Which of 13 crystals of space group P422 has a longitudinal speed of sound of 5.730 km/s, within 0.100 km/s? The longitudinal speed of sound is calculated for one candidate at a time, with PET-OMat-S in UPET.

Earlier calculations give the volume per atom of each candidate. The table lists these values.

| candidate | volume per atom (Å³) |
|---|---|
| Hf8AlGe3 | 19.617 |
| Ta8CoNi3 | 15.595 |
| Ta8Co3Ni | 15.561 |
| In8CoCuPd2 | 20.395 |
| NiPtRh2Pb8 | 23.165 |
| TaNbSe8 | 22.858 |
| TaNbTe8 | 30.030 |
| Nb8Ni2SiSb | 17.125 |
| Nb8AlNi2Si | 16.483 |
| Ta8Ni3Pt | 16.179 |
| TaNbS8 | 18.638 |
| Nb8GaNi2Si | 16.433 |
| ZrHfGe2O8 | 10.502 |

Among crystals of space group P422, a larger volume per atom mostly goes with a lower longitudinal speed of sound. This follows from earlier results and guides the search.

For TaNbTe8, the first candidate, the calculated longitudinal speed of sound is 2.465 km/s.

This is too low, so the next candidate has a smaller volume per atom: Nb8Ni2SiSb, with 17.125 Å³. It gives 5.724 km/s.

This matches the target of 5.730 km/s. The search stops with this crystal.